In this example we had 11 crystals of space group P-4m2 and wanted to find one with an effective hole mass of 1.4 mₑ, within 0.1 mₑ. We calculated the effective hole mass with PBEsol in GPAW 26.7.0, one candidate at a time. All structures had been relaxed with PBE before we ran the calculations described here.

The following table shows the minimum direct gap for each candidate, taken from earlier calculations.

| candidate | minimum direct gap (eV) |
|---|---|
| GeSiC2 | 1.8 |
| GaAlAs2 | 0.8 |
| Zr2HfTiS8 | 0.3 |
| Be2TeS | 1.5 |
| YNbO4 | 2.0 |
| SiSnC2 | 2.0 |
| SiPbC2 | 1.1 |
| MgZn2HgTe4 | 0.6 |
| TiSiC2 | 0.4 |
| LuNbO4 | 1.9 |
| ScNbO4 | 2.1 |

Our choice was guided by earlier results for crystals of space group P-4m2. In those, a larger minimum direct gap had mostly come with a larger effective hole mass. We began with Zr2HfTiS8 and obtained an effective hole mass of 0.3 mₑ. This was too low, so next we chose a crystal with a larger minimum direct gap: Be2TeS, whose minimum direct gap is 1.5 eV. It gave 0.3 mₑ. Too low. We moved to a crystal with a larger minimum direct gap and chose ScNbO4, at 2.1 eV. Its result was 1.4 mₑ. That was close enough, and we had found the crystal we were after.